For KTaO3 (cubic perovskite), the lattice parameter a depends on the pressure. We look for the setting that gives 3.975 Å, within 0.002 Å, using PBEsol in Quantum ESPRESSO 7.5. Not every setting can be computed. The runs are limited to 0, 2, 4 and 6 GPa.

Our first run is at 0 GPa. It yields 3.987 Å. Here the result is too high. Since pressure usually shortens the lattice parameters, we can tell where to look rather than guess. The next run uses 2 GPa, and it yields 3.974 Å. That is close enough to 3.975 Å, and we can stop here.